# Finding the pressure that gives ZnGa4HgS8 (C2) its target mean nearest-neighbour distance

At which pressure does the mean nearest-neighbour distance of ZnGa4HgS8 (C2) hit 2.316 Å, within 0.002 Å? We find out by running PBE calculations in VASP. For this study, runs are limited to 0, 1.5, 3 and 6 GPa, with nothing in between.

At 6 GPa, the first result is 2.299 Å. So far the result is too low. We know that pressure usually brings the atoms closer together, so that points to 1.5 GPa as the next setting. It gives 2.328 Å. From the last two runs, a linear estimate lands at about 3.4 GPa. The closest setting we can use is 3 GPa. Result: 2.317 Å. That result is within the tolerance, which wraps up the search after three runs.